At which pressure does In3BP4 (P-43m) reach a mean nearest-neighbour distance of 2.2257 Å, within 0.0009 Å? This is answered with PBEsol calculations in ABINIT. Only the settings 0, 0.5, 1, 1.5 and 2 GPa are available for calculation.

The first run, at 2 GPa, gives 2.2126 Å.

The search has so far given a value that is too low. We used the fact that pressure usually brings the atoms closer together to choose the next setting. That setting is 1 GPa. The result is 2.2211 Å.

A straight line through the last two runs reaches the target at about 0.46 GPa. The nearest available setting is 0.5 GPa, which gives 2.2255 Å.

The deviation from 2.2257 Å is within the tolerance. In total, the search took three runs.

The runs described above are summarized below in the order in which they were performed.

```
pressure (GPa)  mean nearest-neighbour distance (Å)
2                                            2.2126
1                                            2.2211
0.5                                          2.2255
```